Biaxial strain in the (111) plane required for a target volume per atom in Fe7Ni (Im-3m)

Target: a volume per atom of 11.421 Å³ for Fe7Ni (Im-3m), within 0.030 Å³. Variable: biaxial strain in the (111) plane. Method: CHGNet 0.3.0 in the chgnet package. Runs are available only at -1.6, -0.8, 0, +0.8 and +1.6 %.

The search begins at +1.6 %, with a result of 11.864 Å³.

The value is too high. Since stretching a crystal usually gives it more volume, the next setting is +0.8 %, which gives 11.717 Å³.

A straight line through the last two runs reaches the target at about -0.81 %. The nearest available setting, -0.8 %, gives 11.412 Å³.

The target was 11.421 Å³. This result is within tolerance, and the search stops here.

Complete run log, in sequence:

| strain (%) | volume per atom (Å³) |
|---|---|
| 1.6 | 11.864 |
| 0.8 | 11.717 |
| -0.8 | 11.412 |